This section asks which biaxial strain in the (0001) plane gives MgZnSe2 (P3m1) a minimum direct gap of 1.31 eV, within 0.01 eV, and answers it with PBE calculations in GPAW. Calculations can be done at 0, +0.8, +1.6 and +2.4 % and at no other setting.

A first calculation at 0 % yields 1.54 eV. A value that is too high at the outermost setting leaves a single direction open. The search therefore continues with +1.6 % and obtains 1.40 eV.

The last two runs, joined by a straight line, point to about +2.63 %. At +2.4 %, the nearest setting available, the result is 1.31 eV. The search ends here, after three runs: +2.4 % gives 1.31 eV, close enough to 1.31 eV.